The aim is to find the biaxial strain in the (0001) plane at which SiO2 (P3_121) has a volume per atom of 12.58 Å³, to within 0.03 Å³. Calculations use PBEsol in Quantum ESPRESSO. The available settings are -3, -2, -1 and 0 %. No other settings can be run.

First run: −2 %, giving 12.36 Å³. The last result is too low, and stretching a crystal usually gives it more volume. The next setting is −1 %. It yields 12.59 Å³. That is close enough to 12.58 Å³. No further runs are needed.